A crystal with an electron affinity of 3.54 eV, within 0.07 eV, was searched for among 12 films that contain aluminium. To this end, the electron affinity was computed with VASP, using HSE06, for one candidate at a time. All calculations were performed on geometries previously relaxed with PBEsol.

The band gap of each candidate, as known from earlier calculations, is listed in the following table.

| candidate | crystal structure | film | band gap (eV) |
|---|---|---|---|
| AlGaSbAs(11-20) | R3m | 6.3 Å | 0.59 |
| InAlN2(110) | I-42d | 5.0 Å | 1.81 |
| Al2GaAs3(100) | Imm2 | 4.0 Å | 2.57 |
| AlSb(110) | zinc blende | 4.4 Å | 2.03 |
| Al6AsP4N(100) | – | 8 Å, N at the surface | 2.10 |
| Al3SbAs2(100) | Imm2 | 10.3 Å | 1.27 |
| ScAlInN3(001) | – | 10 Å, Al at the surface | 0.97 |
| Al2Ga2InP5(100) | I-4m2 | 5.9 Å | 0.81 |
| ScAlN2(110) | P4/mmm | 12.9 Å | 2.36 |
| Zn7Al7As2P5S7(11-20) | – | 13 Å, As at the surface | 2.54 |
| SrCaAl4Si4(11-20) | – | 8 Å, Sr at the surface | 0.70 |
| Al3Sb2P(110) | Cmc2_1 | 12.5 Å | 1.87 |

Candidates were selected with the help of earlier results for films that contain aluminium, which show that a larger band gap mostly coincides with a smaller electron affinity. Initially, ScAlN2(110) was calculated, and its electron affinity was found to be 1.90 eV. A crystal with a smaller band gap was required, since the result was too low. For ScAlInN3(001), with 0.97 eV, the calculation yielded 4.49 eV. A straight line through the last two results put the target at a band gap of about 1.48 eV. Of the candidates left, Al3SbAs2(100) came nearest, at 1.27 eV, and gave 4.35 eV. The value being above the target, the next candidate was AlSb(110), which has a larger band gap (2.03 eV). It gave 3.57 eV. This crystal is therefore the one that was sought, and the search was ended.